**Selecting one of the crystals of four elements by its minimum direct gap**

Among 13 crystals of four elements, we look for one with a minimum direct gap of 4.5 eV within 0.1 eV. The minimum direct gap is calculated for one candidate at a time with LAK in VASP 6.6.1. The structures were not relaxed with the method used here but with r2SCAN. The mean atomic mass of each candidate is already known and is listed below.

| candidate | structure | mean atomic mass (u) |
|---|---|---|
| LaScAl2O6 | P-3m1 | 33 |
| NaLiTa2S6 | Amm2 | 58 |
| ZrZnAl2N4 | Pm | 33 |
| Ba2ZrTiO6 | Pmm2 | 51 |
| AlGaInN3 | P6_3mc | 42 |
| ZnSn2Pb3S6 | P4mm | 93 |
| SrAgSF | P4/nmm | 62 |
| Sr2ScTaO6 | P4/mmm | 50 |
| Ba3HfSn2O9 | P4/mmm | 65 |
| Bi4TeSeO4 | Cmmm | 111 |
| AlGaInP3 | P6_3mc | 51 |
| Ca3MgC4N8 | R-3m | 19 |
| Ba2SrTi3O9 | Cmmm | 43 |

Earlier results are available for crystals of four elements. They show that the minimum direct gap mostly falls as the mean atomic mass rises, so a higher mean atomic mass points to a smaller minimum direct gap. This guides the selection. The first candidate is SrAgSF, with a minimum direct gap of 2.0 eV. Too low a result calls for a lower mean atomic mass. The candidate Ca3MgC4N8, at 19 u, gives 4.5 eV. The crystal therefore meets the target. No further candidates were examined.